Picking a crystal by its band gap from crystals of space group Pmn2_1

Our task is to find, among 10 crystals of space group Pmn2_1, a crystal whose band gap is 0.720 eV, within 0.070 eV. We use LDA in GPAW 26.7.0 and calculate one candidate after another. A different method, PBE+D3(BJ), was used earlier to relax the crystal structures.

Here is the mean atomic mass of each candidate, which is already known:

| candidate | mean atomic mass (u) |
|---|---|
| W2SeS3 | 90.5 |
| Sb4Se5S | 91.4 |
| AgSbBr2F2 | 71.2 |
| CuSbTe2 | 110.1 |
| NbAsO4 | 38.6 |
| Mo2TeSe3 | 92.7 |
| W2TeSe3 | 122.0 |
| WMoTe4 | 131.7 |
| Sb2SeSI2 | 101.4 |
| As2SeSI2 | 85.8 |

To choose well, we use what earlier results show for crystals of space group Pmn2_1, namely that a higher mean atomic mass mostly comes with a smaller band gap.

Our first candidate, CuSbTe2, gives 0.000 eV. Since the result is too low, the next candidate should have a lower mean atomic mass. We take As2SeSI2 (85.8 u) and get 1.025 eV. The linear estimate from the last two results is a mean atomic mass of about 93.0 u. Among those left, Mo2TeSe3 is nearest at 92.7 u, and its result is 0.668 eV. We have found our crystal, so the search is finished.